Which of 12 films with (100) faces that contain oxygen has a work function of 3.255 eV, within 0.080 eV? We calculate the work function with PBEsol in the unnamed plane-wave code, one candidate at a time. Earlier calculations give the mean nearest-neighbour distance of each candidate:

| candidate | crystal structure | film | mean nearest-neighbour distance (Å) |
|---|---|---|---|
| SrCu2O3(100) | Cmmm | 9.8 Å | 1.98 |
| WSiO4(100) | Cmmm | 9.5 Å | 1.82 |
| Nd2CuO4(100) | I4/mmm | 3.9 Å | 2.08 |
| La2Co2Se2O3(100) | I4/mmm | 6.0 Å | 2.19 |
| Mg3Zn2O5(100) | – | 13 Å, Zn at the surface | 2.01 |
| MgZn4O5(100) | C2/m | 4.3 Å | 1.87 |
| SiGeO4(100) | C2/m | 4.4 Å | 1.75 |
| Ba2Cu3O5(100) | Cmmm | 7.9 Å | 1.99 |
| Sr2FeClO3(100) | P4/nmm | 9.7 Å | 2.23 |
| Sr2FeCuSO3(100) | P4/nmm | 9.6 Å | 2.14 |
| Ca2CuO3(100) | Immm | 8.1 Å | 1.99 |
| TiNbO4(100) | I-4m2 | 7.8 Å | 1.88 |

Earlier results for films with (100) faces that contain oxygen give a useful rule. A larger mean nearest-neighbour distance mostly comes with a smaller work function. So the mean nearest-neighbour distance guides the choice.

1. We start with TiNbO4(100). The result is 3.834 eV.
2. This is too high. So the next crystal should have a larger mean nearest-neighbour distance. We take SrCu2O3(100), with mean nearest-neighbour distance 1.98 Å. It gives 4.312 eV.
3. The result for SrCu2O3(100) moved away from the target. This goes against the rule of thumb. So mean nearest-neighbour distance is not all that counts. The search goes on. Since the result is too high, we choose a crystal with a larger mean nearest-neighbour distance. This is Sr2FeCuSO3(100), at 2.14 Å. Its result is 3.371 eV.
4. A straight line through the last two results puts the target at a mean nearest-neighbour distance of about 2.16 Å. Of the remaining candidates, La2Co2Se2O3(100) comes nearest (2.19 Å). It gives 3.353 eV.
5. The result is above the target. Next: a crystal with a larger mean nearest-neighbour distance, namely Sr2FeClO3(100) (2.23 Å). Result: 3.301 eV.

So this is the crystal we were looking for.